I want the biaxial strain in the (001) plane at which the minimum direct gap of LiZnP (half-Heusler) reaches 1.40 eV, within 0.02 eV. I calculate it with PBE in Quantum ESPRESSO. Runs are possible at -2, -1, 0, +1 and +2 % only.

First run, at 0 %: 1.52 eV. The value is too high, and one run gives no direction. Second run at −2 %: 1.63 eV.

The last two points, joined by a straight line, put the target near +2.2 %. Closest available: +2 %. It gives 1.28 eV. Drawing a straight line through the last two results, I expect the target at about +0.6 %. At +1 %, the nearest setting, the result is 1.40 eV. That meets the target of 1.40 eV, and I end the search.

The runs described above, in the order they were made:

```
strain (%)  minimum direct gap (eV)
0                              1.52
−2                             1.63
2                              1.28
1                              1.40
```